For TiNbN2 (P4/mmm) I look for the biaxial strain in the (001) plane at which the density comes to 7.314 g/cm³, within 0.010 g/cm³, using PET-OMAD-S calculations in UPET. My calculations are limited to the following settings: -2.4, -1.6, -0.8 and 0 %.

Starting at 0 %, I find 7.027 g/cm³. The value so far is too low. Since stretching a crystal usually lowers its density, I move to −0.8 %, which gives 7.123 g/cm³.

If the value changed linearly, the target would be reached at about −2.39 %. The closest available setting is −2.4 %. It gives 7.319 g/cm³. This is near enough to 7.314 g/cm³, and the search is finished.